I search for the biaxial strain in the (100) plane at which the volume per atom of Fe6Co2NiPt3 (Amm2) comes to 12.70 Å³, accepting a deviation of 0.01 Å³. Each run is a SevenNet-l3i5 calculation in SevenNet 0.13.0. I can only carry out calculations at 0, +0.75, +1.5 and +2.25 % and at no other setting.

I start at +1.5 %, which gives 12.87 Å³. With the value too high, I use the fact that stretching a crystal usually gives it more volume and pick +0.75 % next. This gives 12.78 Å³. A linear estimate from the last two runs puts the target at about +0.08 %. I use the nearest setting, 0 %, and obtain 12.70 Å³. With this I have met the target of 12.70 Å³ after three runs.